At which share of N replaced by As does the effective hole mass of BN (zinc blende) reach 0.379 mₑ, within 0.010 mₑ? Calculations with r2SCAN in GPAW answer this. The accessible settings are limited to 0, 25, 75 and 100 %.

First run: 75 %, with 0.240 mₑ. Too low, with no direction known from one run. A second run at 0 % gives 0.503 mₑ. By a straight line through the last two results, the target lies at about 35 %. Run at the nearest setting, 25 %: 0.379 mₑ. This meets the target within the tolerance, and no further runs are needed.